## Dependence of the density of VZn4N4 (P-43m) on pressure

The pressure is varied until the calculated density of VZn4N4 (P-43m) comes within 0.02 g/cm³ of 5.85 g/cm³. All runs use PET-OMat-S in UPET. Calculations can be carried out only at the following settings: 0, 2.5, 5 and 10 GPa.

The initial run is made at 0 GPa and gives 5.67 g/cm³. At this stage the result was too low. It is known that pressure raises the density. Accordingly, the search moved to 2.5 GPa, where the calculated value was 5.77 g/cm³.

Drawing a straight line through the two latest results gives about 4.5 GPa for the target. The run is made at 5 GPa, the nearest available setting, and yields 5.86 g/cm³. This satisfies the tolerance. In total the search comprised three runs.